The aim is to find which of 10 crystals of space group Pmmm has a density of states near the Fermi level of 0.34 states/eV per atom, within 0.03 states/eV per atom. The density of states near the Fermi level is calculated with PBE in Quantum ESPRESSO, one candidate at a time. The calculations start from structures that had previously been relaxed with PBEsol. The mean atomic mass of each candidate is known beforehand and appears in the table below.

\begin{tabular}{lr}
\hline
candidate & mean atomic mass (u) \\
\hline
Al4NiCu2Ru & 49.35 \\
Sc2ZrAs2Se2 & 69.85 \\
Al4NiCu2Pt & 61.10 \\
Sn3Sb & 119.47 \\
CoIrRuW & 134.02 \\
MnCoNi5Pt & 75.30 \\
AlCuRh & 64.48 \\
Ti2TaAl3 & 59.60 \\
FeCoPt2 & 126.23 \\
MnCoNi5Au & 75.54 \\
\hline
\end{tabular}

Among crystals of space group Pmmm, a higher mean atomic mass has mostly gone together with a higher density of states near the Fermi level in earlier results, and the search uses this as a guide. Starting with MnCoNi5Au, we obtain 1.12 states/eV per atom. The value is above the target. The next candidate therefore has a lower mean atomic mass: Ti2TaAl3, at 59.60 u, gives 0.63 states/eV per atom. Joining the last two results with a straight line points to a mean atomic mass of about 50.17 u. Among those still untried, Al4NiCu2Ru (49.35 u) is nearest, and its result is 0.35 states/eV per atom. Its result matches the target of 0.34 states/eV per atom within the tolerance, so the search stops after three runs with this crystal.